The aim was to identify which of 13 films that contain copper had a band gap of 2.31 eV within 0.09 eV. Candidates were calculated one after the other with r2SCAN+D3(BJ)-ATM in the unnamed plane-wave code.

For each candidate, the mean nearest-neighbour distance had been obtained in earlier calculations. These values are shown below.

| candidate | crystal structure | film | mean nearest-neighbour distance (Å) |
|---|---|---|---|
| SrCu2S2(101) | I4/mmm | 10.7 Å | 2.44 |
| AlCuSe2(110) | I-42d | 4.0 Å | 2.34 |
| CuScO2(11-20) | R-3m | 4.8 Å | 1.87 |
| Cu2GeS3(010) | Cc | 11.3 Å | 2.22 |
| Sr2ZnCu2S2O2(100) | I4/mmm | 7.9 Å | 2.23 |
| AlCu8(110) | I4/mmm | 10.8 Å | 2.50 |
| CuPd3Sn4(10-10) | P-3m1 | 7.1 Å | 2.62 |
| ThCu2Si2(100) | I4/mmm | 4.1 Å | 2.48 |
| Cu2Ag3(101) | P4/nmm | 11.2 Å | 2.63 |
| GaCuO2(10-10) | P6_3/mmc | 10.5 Å | 1.87 |
| ScIn2Cu3O6(010) | C2/m | 14.8 Å | 1.89 |
| CuBSe2(110) | I-42d | 9.3 Å | 2.11 |
| Al2Cu(010) | Cmcm | 11.7 Å | 2.62 |

Earlier results for films that contain copper showed that those with a larger mean nearest-neighbour distance mostly had a smaller band gap. This trend guided the choice of candidates. First, 0.84 eV was obtained for ScIn2Cu3O6(010). To raise the result, we selected CuScO2(11-20), whose mean nearest-neighbour distance of 1.87 Å was smaller, and obtained 2.32 eV. This crystal was therefore identified as the one sought, and the search ended after two runs.